We have 13 crystals that contain lead and want one with a formation energy of -2.680 eV/atom, give or take 0.100 eV/atom. The formation energy is calculated with PBEsol, using VASP, for one crystal at a time. For each candidate, the mean nearest-neighbour distance is known from previous calculations. We list these values first.

\begin{tabular}{lr}
\hline
candidate & mean nearest-neighbour distance (Å) \\
\hline
TiPbBi2O6 (R3) & 2.093 \\
Cd2Sn5PbTe6Se2 (Fmmm) & 3.021 \\
PbSbNO2 (P4/mmm) & 2.194 \\
LiPbF3 (cubic perovskite) & 2.086 \\
SnPb6S7 (R-3) & 2.916 \\
HfSnPb2O6 (Pmm2) & 2.131 \\
Hg2Pb3SeS4 (R3m) & 2.861 \\
MgNi4Si2Pb (P-6m2) & 2.412 \\
Ge3Sn2Pb2C (R3m) & 2.507 \\
Na6WPbO8 (P2) & 2.116 \\
BaTi2PbO6 (I4mm) & 2.042 \\
NiPb2TeSe2 (P3m1) & 2.749 \\
Zn2Pb3SeS4 (R3m) & 2.703 \\
\hline
\end{tabular}

The search is guided by a trend seen in earlier results for crystals that contain lead, where a larger mean nearest-neighbour distance mostly goes with a higher formation energy. We start with MgNi4Si2Pb. Its formation energy is -0.371 eV/atom. Too high. We therefore choose BaTi2PbO6, with a smaller mean nearest-neighbour distance of 2.042 Å, and obtain -2.817 eV/atom. A linear estimate from the last two results points to a mean nearest-neighbour distance near 2.063 Å. The closest remaining candidate is LiPbF3 (2.086 Å), which gives -2.568 eV/atom. After three runs, the search ends without a match. The results so far, together with the rule that guided the search, place the wanted crystal at a mean nearest-neighbour distance between 2.042 Å and 2.086 Å, but none of the untried candidates falls in that range. The closest result was that of LiPbF3, at -2.568 eV/atom.